For MnCr2S4 (C2/m), the strain along [010] under uniaxial stress is varied until the maximum atomic spin moment reaches 3.806 μB, within 0.004 μB. Each value comes from revTPSS in VASP 6.6.1. The crystal structures were relaxed beforehand with PBEsol. The calculations can be run at -1.2, 0, +1.2 and +2.4 % and at no other settings.

At 0 %, the calculation gives 3.857 μB. That is too high, and one run does not show which way to go, so a second run is made at −1.2 %. It gives 3.808 μB. The result lies within the tolerance, and the search ends after two runs.